**Finding the pressure that gives GaAs (zinc blende) the wanted band gap**

The target is a band gap of 1.490 eV for GaAs (zinc blende), within 0.030 eV, and the setting to be found is the pressure. All runs use HSE06@PBE in GPAW 26.7.0. All calculations used structures that had been relaxed beforehand with PBEsol. Calculations can be run only at the following settings: 0, 2, 4 and 6 GPa.

A first run at 0 GPa gives 1.263 eV. The starting setting sat at the edge of what is available, and the value it produced is too low. That leaves only settings on one side. Running 4 GPa next gives 1.719 eV.

A straight line through the last two runs reaches the target at about 2.0 GPa. The nearest available setting is 2 GPa, which gives 1.501 eV. With this result inside the tolerance, the search for 1.490 eV is complete after three runs.